This section looks for the strain along [11-20] under uniaxial stress at which Ge2Sb2Te5 (P-3m1) has a volume per atom of 30.21 Å³. A deviation of 0.03 Å³ is allowed. The calculations use rev-vdW-DF2 in VASP. We were limited to runs at 0, +1, +2 and +3 %.

A first run is made at 0 %. It gives 30.15 Å³.
So far the result is too low. Since stretching a crystal usually gives it more volume, the next setting should be +1 %. The run with +1 % gives 30.30 Å³.
The target of 30.21 Å³ cannot be met with the available settings. It lies between the results of the neighbours 0 % and +1 %. Both results are outside the tolerance. The nearest is 0 %, at 30.15 Å³. The target would be reached at about +0.4 % on a straight line between them.